Aim: the share of Pb replaced by Sn that brings the Poisson's ratio of LaPb3 (Cu3Au type) to 0.2844, within 0.0010. Method: PBE in GPAW. I can run the calculations only at the following settings: 0, 33.3, 66.7 and 100 %.

The first run, at 33.3 %, gives 0.3026. This is too high. With only one run, I cannot tell which way to go, so I try 66.7 % next. It gives 0.2943. The value moved toward the target without reaching it, so I continue to 100 %. It gives 0.2845. With this the target is met, and I close the search after three runs.

Below, the runs described in this protocol are given in the order in which I made them.

| share replaced (%) | Poisson's ratio |
|---|---|
| 33.3 | 0.3026 |
| 66.7 | 0.2943 |
| 100 | 0.2845 |